I searched for the biaxial strain in the (001) plane at which the volume per atom of Cs4CdPb3Br12 (Im-3m) comes to 40.943 Å³, with a tolerance of 0.200 Å³, running r2SCAN in VASP 6.6.1. The only settings I can do runs at are -1.2, 0, +1.2 and +2.4 %.

At 0 % the first calculation gives 39.828 Å³. At this point the value is too low. Since stretching a crystal usually gives it more volume, I moved to +2.4 %, which gave 41.396 Å³. A linear estimate from the last two runs gives roughly +1.7 %, so the next run was at +1.2 %, the closest I can do, with 40.602 Å³. Between the neighbouring settings +1.2 % and +2.4 %, the result crosses 40.943 Å³, yet both miss the tolerance. The best I have is +1.2 %, at 40.602 Å³. If you draw a straight line between the two, it reaches 40.943 Å³ at about +1.7 %.